The task is to find a crystal with a defect formation energy of -1.944 eV, within 0.300 eV, among 14 point defects in crystals that contain nitrogen. Calculations run one by one with PET-OMat-S in UPET 0.3.1.

For each candidate, the outward shift of the neighbours is already known from earlier calculations. The values are:

```
candidate   crystal structure                                                     defect  mean outward shift of neighbours (Å)
Zn2GeSnN4                  Pc                 Zn vacancy (site 2 of 2), cell of 31 atoms                                   0.2
Al2GaInN4               P-42m                        In-on-Al antisite, cell of 32 atoms                                   0.2
Al2GaBN4                 Fmm2          Ga-on-Al antisite (site 1 of 2), cell of 32 atoms                                   0.1
Al6GaBN8                P-42m                 Al vacancy (site 3 of 3), cell of 31 atoms                                   0.4
ZrTi4N5                  C2/m          Zr-on-Ti antisite (site 1 of 2), cell of 30 atoms                                   0.1
TiMo3N4              P6_3/mmc                        Mo-on-Ti antisite, cell of 32 atoms                                   0.0
Ta2NbN3                   P-6          Nb-on-Ta antisite (3-fold site), cell of 36 atoms                                   0.0
Hf3Si3N8                   R3                               Hf vacancy, cell of 27 atoms                                   0.1
HfTi3C2N2              P4/mmm  Hf-on-Ti antisite (next to 4 C and 2 N), cell of 32 atoms                                   0.0
HfN                 rock salt                               Hf vacancy, cell of 31 atoms                                   0.1
AlBN2                      Cm           B-on-Al antisite (4-fold site), cell of 32 atoms                                  -0.2
AlGaIn2N4                  Pm                        Al-on-Ga antisite, cell of 32 atoms                                  -0.1
TaWN2                    Pmm2                         Ta-on-W antisite, cell of 32 atoms                                   0.0
Sc3AlIn2N6               P3m1                 In vacancy (site 2 of 2), cell of 35 atoms                                   0.2
```

Known trend for point defects in crystals that contain nitrogen: outward shift of the neighbours and defect formation energy mostly rise together. The choice of candidates follows this.

The Ga-on-Al antisite in Al2GaBN4 is calculated first. It gives 1.850 eV. Too high. So the next pick has a smaller outward shift of the neighbours. The Al-on-Ga antisite in AlGaIn2N4, with -0.1 Å, gives -1.866 eV. This is the crystal the search was for. The search ends.